We search 10 crystals with the Heusler structure that contain silicon for a lattice parameter a of 5.7656 Å, within 0.0100 Å. Each candidate needs its own calculation. These use r2SCAN in the unnamed code. The mean atomic mass is already known for each candidate. The table lists it.

```
candidate  mean atomic mass (u)
TiFe2Si                    46.9
VCo2Si                     49.2
MgCo2Si                    42.6
LiCo2Si                    38.2
CrCo2Si                    49.5
MnCo2Si                    50.2
FeCo2Si                    50.4
TiRu2Si                    69.5
ZnNi2Si                    52.7
LiPd2Si                    62.0
```

For crystals with the Heusler structure that contain silicon, earlier results link two properties. A higher mean atomic mass mostly comes with a larger lattice parameter a. We pick candidates with this in mind.

We start with MnCo2Si. The result is 5.5841 Å. We are below the target. Next is TiRu2Si, with a higher mean atomic mass of 69.5 u. Its result is 5.9600 Å. Draw a straight line through the last two points. It meets the target at a mean atomic mass of about 59.5 u. We take LiPd2Si, with 62.0 u, which gives 5.9043 Å. Too high. We move to a lower mean atomic mass and choose FeCo2Si (50.4 u). The result is 5.6001 Å. A linear estimate from the last two results points to a mean atomic mass near 56.7 u. The closest remaining candidate is ZnNi2Si (52.7 u). The result is 5.6248 Å. Look at the range of mean atomic mass that the search points to. It runs from 52.7 u to 62.0 u. This range follows from the results so far and from the rule that guided the search. None of the remaining candidates lies in it. Of all crystals tried in the five runs, LiPd2Si came nearest, at 5.9043 Å. So the search ends without finding the wanted crystal.